Search for the share of Nb replaced by W that gives Nb4C3N (P-6m2) a target lattice parameter a

The question is at which share of Nb replaced by W the lattice parameter a of Nb4C3N (P-6m2) reaches 6.005 Å, within 0.005 Å. Calculations with MACE-MPA-0 in MACE 0.3.16 answer it. No runs can be made at settings other than 0, 8.33, 12.5 and 25 %.

At 25 %, the first run gives 5.992 Å. Run 1 used the outermost setting. The value was below the target. Settings past this end do not exist. The search therefore continues inward with 12.5 %. This run gives 6.016 Å. The search ends without a match. The target, 6.005 Å, falls between the results for 12.5 % and 25 %. These two settings are adjacent. Neither lies within the tolerance. The best result is 6.016 Å, obtained with 12.5 %. Interpolating linearly gives about 18.2 %.